For Rh (fcc), the question was at which biaxial strain in the (001) plane its mean nearest-neighbour distance would equal 2.630 Å, within 0.002 Å. It was answered with PBEsol calculations run in the unnamed plane-wave code. Only -1.6, -0.8, 0, +0.8 and +1.6 % were available as settings for the runs.

The starting point was -0.8 %, where the value came out as 2.651 Å.

The value so far was too high. Since stretching a crystal usually moves its atoms apart, the next run used -1.6 %, which gave 2.630 Å.

This met the target within the tolerance. In all, two runs were made.